Tuning the density of HfNCl (R-3m) by biaxial strain in the (0001) plane

Which biaxial strain in the (0001) plane brings the density of HfNCl (R-3m) to 7.40 g/cm³, within 0.01 g/cm³? optB88-vdW calculations in CP2K are made at several settings to find out. The available settings are limited to 0, +0.5, +1 and +1.5 %.

The search starts at 0 %, which gives 7.46 g/cm³.

So far the value was too high. The next setting, +1 %, lies on the side indicated by the fact that stretching a crystal usually lowers its density. Its result was 7.36 g/cm³.

A straight line through the last two runs reaches the target at about +0.60 %. The nearest available setting, +0.5 %, gives 7.40 g/cm³.

This meets the target of 7.40 g/cm³ within the tolerance, and the search stops after three runs.

Below, each run appears in the order in which it was made.

```
strain (%)  density (g/cm³)
0                      7.46
1                      7.36
0.5                    7.40
```